One candidate at a time, the formation energy of 10 crystals that contain silicon is calculated with SevenNet-l3i5 in SevenNet until one comes to -2.287 eV/atom, within 0.100 eV/atom.

The volume per atom of each candidate is known from previous calculations:

```
candidate         structure  volume per atom (Å³)
Zr3SiO8              P4/mmm                 10.51
PdPt3Si4                 Pm                 15.34
MnSi               P6_3/mmc                 16.51
Ti3Co3SiGe2             P-6                 13.49
NiPdSi         half-Heusler                 14.35
ZrHf2Si4SnO16          Immm                 10.39
Ga2Si2O7               C2/m                 10.74
HfTi2SiO8              P2/m                 10.50
SiO2                 P6_422                 14.02
AlCu6Si                Pmm2                 12.22
```

In earlier results for crystals that contain silicon, the formation energy is mostly higher when the volume per atom is larger. This is used to choose the next candidate. The search starts with Zr3SiO8, which gives -2.765 eV/atom. Since the value is below the target, a candidate with a larger volume per atom follows: Ga2Si2O7, at 10.74 Å³. Result: -2.287 eV/atom. The target value -2.287 eV/atom is met by this crystal, and the search stops.